Let us find the share of V replaced by Cr at which V (bcc) reaches a lattice parameter a of 2.9555 Å, to within 0.0060 Å. We try settings one at a time, calculating each with VASP at the PBEsol level. The available settings are limited to 0, 25, 50 and 75 %.

At 75 %, the first calculation gives 2.8423 Å.
We began at one end of the range and got a value below the target. The search can only continue in one direction now. Trying 25 % gives 2.9164 Å.
Since the last change went the right way but not far enough, the next setting is 0 %. It gives 2.9588 Å.
The result falls within the tolerance, so the search is finished after three runs.
Interpolated between the calculated points, the exact value of 2.9555 Å falls near 1.9 %.